The question is at what biaxial strain in the (001) plane the strain normal to the plane of Si2SnO6 (C2) equals 0.312 %, give or take 0.060 %. Each run is a PBEsol calculation in GPAW. Calculations can be done at -1.5, -0.75, +0.75 and +1.5 % and at no other setting.

A first run at −1.5 % comes out at 0.623 %.

The value so far is too high. Since a crystal that is stretched in a plane usually gets thinner across it, the next setting to try is −0.75 %. It gives 0.315 %.

That matches 0.312 % within the tolerance, so no more runs are needed.